Search among crystals with the rock-salt structure for a wanted maximum zone-centre phonon frequency without LO shift

This search went through 11 crystals with the rock-salt structure to find one with a maximum zone-centre phonon frequency without LO shift of 109.13 cm⁻¹, within 9.00 cm⁻¹, with the maximum zone-centre phonon frequency without LO shift obtained for each candidate in turn from PBEsol calculations in GPAW.

We started from the mean nearest-neighbour distance of the candidates, which earlier calculations had already provided, as given below.

```
candidate  mean nearest-neighbour distance (Å)
ScP                                     2.6255
InSb                                    3.0079
CdO                                     2.3432
MnTe                                    2.7890
ZnSe                                    2.6339
VH                                      1.9563
SrS                                     2.9906
CdS                                     2.6955
BaSe                                    3.2826
SrO                                     2.5665
TlCl                                    3.1593
```

The choice of the next candidate followed earlier results for crystals with the rock-salt structure, in which a larger mean nearest-neighbour distance was mostly accompanied by a lower maximum zone-centre phonon frequency without LO shift.

The calculation for the first candidate, VH, gave 1041.35 cm⁻¹.

With the result too high, we chose BaSe, whose mean nearest-neighbour distance of 3.2826 Å was larger. Its calculation gave 107.94 cm⁻¹.

This crystal met the requirement, and no further candidates were checked.